**Tuning the volume per atom of H2C5S2BrN2 (P2_1/c) by pressure**

Goal: a volume per atom of 13.48 Å³ (within 0.10 Å³) for H2C5S2BrN2 (P2_1/c), reached by changing the pressure. Calculations were done with r2SCAN+D4 in the unnamed code. Runs were only possible at 0, 1, 2, 3 and 4 GPa.

Starting at 1 GPa, we obtained 14.06 Å³.

Because pressure lowers the volume per atom and the last result was too high, the next setting followed directly: 3 GPa. Its run gave 12.97 Å³.

A straight line through the last two runs reached the target at about 2.1 GPa. The nearest available setting was 2 GPa, which gave 13.44 Å³.

This was close enough to 13.48 Å³, which ended the search after three runs.

The runs described above are collected in the following table, in the order they were made.

```json
[
  {"pressure (GPa)": 1, "volume per atom (Å³)": 14.06},
  {"pressure (GPa)": 3, "volume per atom (Å³)": 12.97},
  {"pressure (GPa)": 2, "volume per atom (Å³)": 13.44}
]
```